We seek the pressure at which Pd4SiGe3 (Pm) attains a volume per atom of 14.9 Å³ to within 0.1 Å³, determining it through r2SCAN calculations in VASP 6.6.1. In practice this question can only be addressed at 0, 5, 10 and 20 GPa, since these are the only settings at which runs are possible.

At 0 GPa, the initial calculation yields 15.8 Å³. The result so far was too high, and since pressure lowers the volume per atom, the next run used 5 GPa, which gave 15.3 Å³. A straight line through the last two runs reaches the target at about 9.0 GPa, and the nearest available setting, 10 GPa, gives 14.9 Å³. Since this meets the target of 14.9 Å³ within the tolerance, the search ended here, having required three runs in all.